At which strain along [0001] under uniaxial stress does the minimum optical phonon frequency of CdPbTeSe (R3m) come to 42.06 cm⁻¹, within 0.50 cm⁻¹? Calculations with r2SCAN in the unnamed plane-wave code answer this. Runs are available only at the following settings: -1.6, -0.8, 0, +0.8 and +1.6 %.

The first run, at 0 %, gives 44.98 cm⁻¹.

The value is above the target, and a single run cannot tell the direction. A second run at +1.6 % gives 40.25 cm⁻¹.

From a straight line through the two latest results, the target should be reached at roughly +0.99 %. At +0.8 %, the nearest setting available, the result is 42.27 cm⁻¹.

So the answer is +0.8 %, which gives 42.27 cm⁻¹. It took three runs to get there.